The target is a volume per atom of 10.47 Å³, within 0.50 Å³. There are 17 crystals that contain silicon to choose from. Candidates are calculated one by one, using PBEsol in the unnamed code. Each candidate comes with a known mean atomic mass. The values are listed here.

```
candidate        structure  mean atomic mass (u)
TiSiGe                F222                  49.5
Si7Sn5                  Cm                  65.8
W2Si3Ge               Cmmm                  87.4
SiSnS               P4/nmm                  59.6
Si3C2                 R-3m                  21.7
Co2RuSi6             P-3m1                  43.0
CoNi2Mo2Si4           P3m1                  53.4
Ti2IrSi2            P4/mbm                  68.8
Al3Si5N9O             Pbcm                  20.2
Si7PbC8               P3m1                  31.2
W3Si4Ge2              C2/m                  89.9
Si4GeC5              I-4m2                  24.5
Sr5V5Si6                Cm                  53.8
Si2GeN4               Imma                  26.4
PtIrSi        half-Heusler                 138.5
Mg2Cd2SiSnO8          Imm2                  39.2
Ru2SiGe3              P3m1                  74.7
```

Earlier results cover crystals that contain silicon. In them, the volume per atom is mostly larger where the mean atomic mass is higher. This helps decide which candidate to try.

The first calculation is for PtIrSi. It gives a volume per atom of 14.80 Å³. That is too high. So the next crystal should have a lower mean atomic mass. The choice is W3Si4Ge2, with a mean atomic mass of 89.9 u. It gives 13.87 Å³. Too high. The next candidate needs a lower mean atomic mass. That is Si7Sn5, at 65.8 u. Its result is 25.46 Å³. Si7Sn5 shows the limits of the guide. Its result is further from the target. The mean atomic mass does not explain everything. The search goes on. Since the value is too high, we move to a crystal with a lower mean atomic mass, namely Al3Si5N9O at 20.2 u. Its result is 10.24 Å³. This is the crystal we were looking for.